Among 11 crystals of space group C2, we looked for a minimum direct gap of 7.5 eV, within 0.2 eV. The minimum direct gap was computed with r2SCAN in VASP for one candidate at a time. Structural relaxation had been done with LDA before these calculations. For each candidate, the table gives the known mean atomic mass.

| candidate | mean atomic mass (u) |
|---|---|
| Si2CO6 | 18.24 |
| SiGeO4 | 27.45 |
| In2Cu2Se3S | 78.21 |
| V2ZnCdO7 | 35.61 |
| Si2GeO6 | 24.98 |
| YScTa2O8 | 51.98 |
| Si3GeO8 | 23.74 |
| ScSbTe3 | 109.90 |
| MgV2CdO7 | 31.87 |
| V2CdHgO7 | 47.90 |
| Mg5CdTe6 | 83.29 |

We guided the choice by a trend seen in earlier results for crystals of space group C2. Those with a higher mean atomic mass mostly show a smaller minimum direct gap.

The first candidate is Si3GeO8. Its minimum direct gap is 5.7 eV. The result falls short of the target. Si2CO6, with its lower mean atomic mass of 18.24 u, gives 7.4 eV. It is therefore the crystal we were looking for. The search took two runs.